# Searching among crystals of space group Cc for a target band gap

Here the question was which of 10 crystals of space group Cc reaches a band gap of 3.451 eV, to within 0.200 eV. The candidates were done one after another with WC in GPAW 26.7.0. For the crystal structures, a relaxation with another method, r2SCAN, was done first.

What we did know from the start is the mean atomic mass of each crystal:

| candidate | mean atomic mass (u) |
|---|---|
| CdPbAsP | 106 |
| TaNb3P4 | 73 |
| Si3Ge3N8 | 30 |
| Ga2S3 | 47 |
| Ga3AsP2 | 58 |
| CdSnAsP | 84 |
| ZnSnAsP | 72 |
| Si5GeN8 | 23 |
| Ti2N2O | 28 |
| SiGeN2O | 29 |

For crystals of space group Cc, earlier results suggest a trend: the mean atomic mass and the band gap tend to move in opposite directions, so those with a higher mean atomic mass mostly have a smaller band gap. This guides which one to pick.

Starting with SiGeN2O, the calculated band gap is 3.920 eV. The result is above the target. I therefore moved to a crystal with a higher mean atomic mass, namely Ga2S3 (47 u), which gives 1.662 eV. From a linear estimate based on the last two results, a mean atomic mass of about 33 u is needed. Among the remaining crystals Si3Ge3N8, at 30 u, is nearest to that. It gives 3.342 eV. That is close enough to 3.451 eV, so the search stops with this crystal.